Matching a target Young's modulus among crystals of four elements

Which of 10 crystals of four elements has a Young's modulus of 149.9 GPa, within 5.0 GPa? The Young's modulus is calculated with r2SCAN+rVV10 in the unnamed plane-wave code, one candidate at a time.

Here is the volume per atom for each candidate, taken from earlier calculations.

| candidate | structure | volume per atom (Å³) |
|---|---|---|
| YGaInN3 | P3m1 | 12.1 |
| Sr2ZrTiO6 | P4/mmm | 13.0 |
| ScAlIn2O6 | P-6m2 | 11.8 |
| MgZnCd2O4 | Amm2 | 14.4 |
| MgZnSn2O6 | R3 | 11.2 |
| Lu3ScAu4Sn4 | P-43m | 23.3 |
| HfTiPb2O6 | P4mm | 13.4 |
| AlInCu2O4 | P-3m1 | 11.6 |
| YScAl2O6 | R3 | 10.5 |
| SrBiSbO6 | P312 | 15.1 |

Among crystals of four elements, a larger volume per atom has mostly gone with a lower Young's modulus in earlier results. That is used here to pick candidates.

The search opens with SrBiSbO6, and the result is 115.3 GPa. Too low, so the next pick has a smaller volume per atom. That is Sr2ZrTiO6, at 13.0 Å³, and it comes out at 274.3 GPa. The last two results, taken on a straight line, suggest a volume per atom of roughly 14.6 Å³. Nearest to that among the rest is MgZnCd2O4 (14.4 Å³), giving 58.0 GPa. Joining the last two results with a straight line suggests a volume per atom near 13.8 Å³. Among those left, HfTiPb2O6 is nearest with 13.4 Å³. It comes out at 150.3 GPa. This is the crystal we were looking for, found after four runs.